One candidate at a time, r2SCAN+rVV10 runs in VASP look for a crystal among 11 sheets that contain tellurium with an ionisation energy of 4.721 eV, within 0.030 eV. The structures were relaxed beforehand with PBE+D3(BJ), a different method. Each candidate's band gap, taken from earlier calculations:

| candidate | form | band gap (eV) |
|---|---|---|
| GaTe | single layer | 1.8 |
| Bi5SbTe8Se | 2 layers | 0.6 |
| MnBi2Te2Se2 | 2 layers | 1.1 |
| Bi3SbTe6 | single layer | 1.2 |
| BiSb3Te2Se4 | 2 layers | 0.7 |
| InTe | 2 layers | 1.3 |
| Sb2Te3 | 2 layers | 0.5 |
| W2TeSe3 | 2 layers | 1.1 |
| Bi2Sb2Te5Se | single layer | 0.9 |
| CrGeTe3 | single layer | 0.5 |
| MnBiSbTe4 | single layer | 0.8 |

Since a larger band gap has mostly meant a higher ionisation energy for sheets that contain tellurium in earlier results, the next candidate is picked by its band gap.

The search starts with MnBi2Te2Se2, which gives 5.440 eV.

This is too high. The next candidate should have a smaller band gap. Sb2Te3, at 0.5 eV, gives 4.729 eV.

This crystal is the one the search was looking for.